The question is this. At which pressure does the mean nearest-neighbour distance of Ni3Si (Cu3Au type) reach 2.4340 Å, within 0.0020 Å? Calculations with CHGNet 0.3.0 in the chgnet package will answer it. The choice of setting is limited. A run can be made at 0, 2.5, 5 and 10 GPa only.

The search starts at 0 GPa, which gives 2.4723 Å.

The current value is too high. We recall that pressure usually brings the atoms closer together. This points to 2.5 GPa as the next setting, and the calculation gives 2.4630 Å.

A straight line through the last two runs reaches the target at about 10.3 GPa. The nearest available setting is 10 GPa. It gives 2.4351 Å.

This lies within the tolerance of the target, so the search ends.